For HfSnO4 (Cmmm), the question was at which strain along [010] under uniaxial stress its density would equal 8.203 g/cm³, within 0.005 g/cm³. It was answered with PET-MAD-S 1.6 calculations run in UPET 0.3.1. The calculations could be set up only at the following settings: -1.5, -1, -0.5 and 0 %.

A first run was made at 0 %, giving 8.111 g/cm³.
At this point the result was too low. It is known that stretching a crystal usually lowers its density, so the search moved to -1 %. This gave 8.174 g/cm³.
A linear estimate from the last two runs put the target at about -1.46 %, so the next run was at -1.5 %, the closest setting available. It gave 8.205 g/cm³.
Since this lay within the tolerance, the search was complete.